For GaAlN2 (Cm), the goal is a strain normal to the plane of 1.062 %, with a tolerance of 0.100 %. The setting to vary is the biaxial strain in the (001) plane, and each run is a PBE calculation in VASP. The available runs cover -2, -1, +1 and +2 % and nothing in between.

The search opens at +2 %, where the result is −1.404 %.

So far the result is too low, and a crystal that is stretched in a plane usually gets thinner across it. That points the search toward +1 %, where the value becomes −0.700 %.

That step went the right way but not far enough, so the next run goes further, to −2 %. It gives 1.388 %.

Since the target falls between the values at −2 % and +1 %, we try −1 %, which sits between them, and get 0.696 %.

None of the settings works. The target of 1.062 % lies between the values from −2 % and −1 %, adjacent settings that both fall outside the tolerance. Of these, −2 % is closer, with 1.388 %. Interpolating linearly, the target corresponds to about −1.5 %.

Here are all the runs from this search, in the order they were carried out.

| strain (%) | normal strain (%) |
|---|---|
| 2 | −1.404 |
| 1 | −0.700 |
| −2 | 1.388 |
| −1 | 0.696 |